**Which of the films with (110) faces that contain oxygen comes closest to a target ionisation energy?**

Among 10 films with (110) faces that contain oxygen, one with an ionisation energy of 3.74 eV, within 0.20 eV, is to be found. Candidates are calculated one by one with r2SCAN+D3(BJ) in the unnamed plane-wave code.

Before the search, we gather the mean nearest-neighbour distance of each candidate from earlier calculations into a table.

<table>
<tr><th>candidate</th><th>crystal structure</th><th>film</th><th>mean nearest-neighbour distance (Å)</th></tr>
<tr><td>ZnO(110)</td><td>P4_2/mnm</td><td>13.7 Å</td><td>1.906</td></tr>
<tr><td>IrO2(110)</td><td>I4_1/amd</td><td>5.5 Å</td><td>1.864</td></tr>
<tr><td>SiO2(110)</td><td>rutile</td><td>8.9 Å</td><td>1.725</td></tr>
<tr><td>ThGeO4(110)</td><td>I4_1/amd</td><td>12.8 Å</td><td>1.853</td></tr>
<tr><td>Li2VO2F(110)</td><td>C2/m</td><td>7.9 Å</td><td>1.904</td></tr>
<tr><td>Sr2SnO4(110)</td><td>Cmce</td><td>13.0 Å</td><td>2.137</td></tr>
<tr><td>LaSO(110)</td><td>Cmce</td><td>10.7 Å</td><td>2.217</td></tr>
<tr><td>SnO2(110)</td><td>rutile</td><td>10.2 Å</td><td>2.015</td></tr>
<tr><td>Mg2V2O7(110)</td><td>C2/m</td><td>5.0 Å</td><td>1.759</td></tr>
<tr><td>HfO2(110)</td><td>P2_1/c</td><td>7.2 Å</td><td>2.011</td></tr>
</table>

Since earlier results for films with (110) faces that contain oxygen show the ionisation energy mostly falling as the mean nearest-neighbour distance rises, we choose candidates with this in mind.

1. The first candidate is Mg2V2O7(110), and its ionisation energy comes out as 7.86 eV.
2. We are above the target, so we move to Sr2SnO4(110), with a larger mean nearest-neighbour distance of 2.137 Å. Its result is 5.47 eV.
3. This is too high, so we turn to a crystal with a larger mean nearest-neighbour distance: LaSO(110), with 2.217 Å. It gives 3.80 eV.

This crystal meets the requirement, and we stop here after three runs.